For TiO2 (I4_1/amd), we look for the thickness of a film with (110) faces at which the ionisation energy comes to 7.0 eV, allowing 0.1 eV either way. We use HSE06 in the unnamed plane-wave code for each calculation. Before these calculations, the crystal structures had been relaxed with a different method, PBEsol. One practical point before we go on: calculations can be done only at 4, 6.7, 9.3 and 12 Å.

Our first run is at 12 Å. It gives 7.8 eV. Here is what we know so far: the first run used the end of the range, and its value is too high. The remaining settings all lie on one side of it. Trying 6.7 Å next, we get 7.5 eV. We moved in the right direction, but not far enough yet. The next run is at 4 Å, and it gives 7.0 eV. This falls within the tolerance, so the search is finished.

Here are all the runs from this walkthrough, shown in the order we ran them.

```
thickness (Å)  ionisation energy (eV)
12                                7.8
6.7                               7.5
4                                 7.0
```